Among 13 point defects in crystals that contain platinum, the search looks for one with a change in volume per atom of −3.062 %, within 0.200 %. Each candidate is calculated separately with rev-vdW-DF2 in VASP 6.6.1. Earlier calculations give the distance to the site's neighbours of each candidate, listed below.

| candidate | crystal structure | defect | mean distance to neighbours (Å) |
|---|---|---|---|
| PtSiSnC | R3m | 25% As | 2.07 |
| VPtS4 | P-3m1 | Fe-doped, cell of 24 atoms | 2.27 |
| TiPtTe2Se2 | Pm | S-doped, cell of 24 atoms | 2.43 |
| Pt2Se3S | P3m1 | 3.7% Br | 2.65 |
| PtSnS4 | C2/m | Cl-doped, cell of 36 atoms | 2.66 |
| PtSn2Se5S | P3m1 | As-doped, cell of 36 atoms | 2.54 |
| HfPtTe2S2 | Pm | Se-doped, cell of 24 atoms | 2.62 |
| PtSn2SeS5 | P3m1 | 12.5% Sb | 2.70 |
| TiPtS4 | P-3m1 | N-doped, cell of 24 atoms | 1.94 |
| CrPtSe4 | P-3m1 | Sb-doped, cell of 24 atoms | 2.76 |
| Pt2TeSe3 | P3m1 | 16.7% I | 2.80 |
| Pt2SnSe6 | P-3m1 | 25% In | 2.75 |
| TaPtSe4 | P-3m1 | Fe-doped, cell of 24 atoms | 2.40 |

In point defects in crystals that contain platinum, the change in volume per atom is mostly larger when the distance to the site's neighbours is larger, as earlier results show. The search uses this trend to pick candidates. First calculated is S-doped TiPtTe2Se2. Its change in volume per atom comes out as −0.648 %. The result is too high, so the next candidate has a smaller distance to the site's neighbours: PtSiSnC with 25% As, with 2.07 Å. It gives −3.262 %. This crystal meets the target of −3.062 %, found after two runs.